Question: at which strain along [100] under uniaxial stress does the volume per atom of SiGe2Pb (Pmm2) reach 28.28 Å³, within 0.04 Å³? Calculations with LAK in VASP 6.6.1 answer it. Runs are possible only at 0, +1.5, +3 and +4.5 %.

The first try uses 0 % and yields 27.81 Å³. With the value too low, the search turns to +3 %, because stretching a crystal usually gives it more volume. The run gives 28.30 Å³. The value falls within the tolerance. No further run is needed.